### Finding the share of Cd replaced by Zn that gives Cd5SeS4 (Imm2) a chosen Young's modulus

We want to find the share of Cd replaced by Zn at which Cd5SeS4 (Imm2) has a Young's modulus of 96 GPa, give or take 1 GPa. To find it, we run Stillinger-Weber calculations in LAMMPS. The available settings are limited to 20, 60, 80 and 100 %.

The first calculation is done at 60 %. It comes out at 89 GPa. Since the value is too low and one run shows no direction, we add a run at 100 %. It comes out at 75 GPa. The last step went the wrong way, so we try 20 %, on the other side. It gives 96 GPa. The result falls within the tolerance, so the search is finished after three runs.